## Which biaxial strain in the (0001) plane gives NiPdO2 (R-3m) the wanted mean nearest-neighbour distance

The goal is to find the biaxial strain in the (0001) plane at which the mean nearest-neighbour distance of NiPdO2 (R-3m) comes to 1.920 Å, give or take 0.001 Å. The tool for this is LDA, run in VASP. Runs were possible at a fixed set of values, namely -1, -0.5, 0, +0.5 and +1 %.

A first run at 0 % returns 1.915 Å.

The result is too low. Basic physics says that stretching a crystal usually moves its atoms apart. This makes +1 % the sensible next setting. It returns 1.920 Å. This result is close enough to the target of 1.920 Å. The search is over after two runs.